Task: find which of 15 crystals of 5 elements had a band gap of 3.57 eV, within 0.20 eV. The band gap was calculated with PBE in CP2K, one candidate at a time. The table below records the volume per atom of the candidates, taken from earlier calculations.

```
candidate,volume per atom (Å³)
Mg2ZnCdAgAu (P-6m2),18.993
Hf3Ru3BiAsP (P-6),17.449
YCd4SbS2O2 (P4/mmm),22.132
MgH4BrClO2 (Cm),14.812
YAl2Ga4SbN8 (I-4m2),13.276
SrZrSnPbO6 (P4/mmm),14.520
HfSiGe3SnP8 (Pm),24.484
Li2Al2SiGe3O12 (P1),10.850
AlInCu2W4O16 (C2),11.454
ScGeSbTe2Se2 (I-4m2),28.806
CaZrHfPbO6 (F-43m),14.140
BaSrZrPbO6 (F-43m),15.639
TaWMo2Si4Ge4 (Imm2),14.868
SrCaHf2O4F4 (Pm),13.054
SrHfTiPbO6 (Pmmm),13.299
```

Earlier results for crystals of 5 elements showed that those with a larger volume per atom mostly had a smaller band gap. This guided the choice of candidates. The first crystal calculated was SrHfTiPbO6, with a result of 2.16 eV. Since the value was too low, the next candidate needed a smaller volume per atom. Li2Al2SiGe3O12, at 10.850 Å³, was run and gave 3.53 eV. The value fell within the tolerance, so the search ended with this crystal.